We want to find, among 12 films with (110) faces that contain nitrogen, a crystal with an ionisation energy of 4.753 eV, allowing 0.100 eV either way. The ionisation energy is calculated one candidate after another with LDA in SIESTA. We start from structures that had already been relaxed with PBEsol.

The table below lists, for each candidate, the band gap obtained in earlier calculations.

| candidate | crystal structure | film | band gap (eV) |
|---|---|---|---|
| MgSiN2(110) | – | 10 Å, Mg at the surface | 2.70 |
| NaPN2(110) | I-42d | 8.8 Å | 2.85 |
| Mg2HgSi3N6(110) | – | 10 Å, Hg at the surface | 2.25 |
| ScInN2(110) | P4/mmm | 9.1 Å | 0.15 |
| NaSi2N3(110) | Cmc2_1 | 9.5 Å | 3.27 |
| GaAlN2(110) | P4/mmm | 14.5 Å | 0.58 |
| Mg2BeSi3N6(110) | – | 10 Å, Be at the surface | 2.65 |
| Si2N2O(110) | Cmc2_1 | 18.8 Å | 3.73 |
| Mg2Si3GeN6(110) | – | 10 Å, Ge at the surface | 2.09 |
| AlN(110) | rock salt | 11.5 Å | 1.22 |
| ScN(110) | rock salt | 9.5 Å | 0.30 |
| TaNO(110) | C2/m | 11.1 Å | 2.05 |

To guide the choice, we use what earlier results for films with (110) faces that contain nitrogen show, namely that a larger band gap usually comes with a higher ionisation energy. First we calculate ScInN2(110) and obtain an ionisation energy of 4.069 eV. Since the result is too low, we choose GaAlN2(110), whose band gap of 0.58 eV is larger. The calculation gives 4.671 eV. This crystal is therefore the one we were looking for.